For LaAlO3 (R-3c), the pressure required for a volume per atom of 10.720 Å³ within 0.010 Å³ is located by successive PET-OMAD-S runs in UPET 0.3.1. Calculations are available only at the following settings: 0, 1.5, 3 and 4.5 GPa.

The first run, at 0 GPa, gives 10.975 Å³. The current value is too high. Since pressure lowers the volume per atom, the next run uses 3 GPa and gives 10.804 Å³. From a straight line through the last two runs, the target lies at about 4.5 GPa. The run at 4.5 GPa, the closest available setting, gives 10.721 Å³. The target of 10.720 Å³ is thus reached within tolerance after three runs.

The runs, in chronological order, are summarized in the following table.

```
pressure (GPa)  volume per atom (Å³)
0                             10.975
3                             10.804
4.5                           10.721
```